Which of the 12 crystals that contain nitrogen has an effective hole mass of 1.40 mₑ, to within 0.06 mₑ? The effective hole mass is calculated for one candidate at a time with r2SCAN in VASP.

For reference, the table below lists the minimum direct gap of every candidate, taken from earlier calculations.

```
candidate	structure	minimum direct gap (eV)
HfGeSn2N4	Cm	1.85
Zr3Si3N8	P31c	2.60
Sr6BiSbN2	Fm-3m	0.56
Y2ScAl3N6	P3m1	2.90
Si3N4	P31c	5.40
Sc4Al3N7	C2/m	1.66
NaSbN2	R-3m	2.52
Sc3Al2InN6	C2	2.17
Ge2N2O	Cmc2_1	3.46
YSc2N3	C2/c	1.09
CaTiN2	I-42d	3.05
YScInN3	Cm	1.73
```

The choice of candidate is guided by earlier results for crystals that contain nitrogen: in these, the minimum direct gap and effective hole mass mostly rise together, so a larger minimum direct gap points to a larger effective hole mass.

1. For the first candidate, HfGeSn2N4, the result is 0.53 mₑ.
2. As the value falls short of the target, a crystal with a larger minimum direct gap is chosen next. This is CaTiN2, at 3.05 eV, and the result is 1.18 mₑ.
3. From the last two results, a linear estimate places the target at about 3.46 eV in minimum direct gap. Among those left, Ge2N2O is nearest, with 3.46 eV, and returns 1.40 mₑ.

This is the crystal the search was looking for, so it ends here.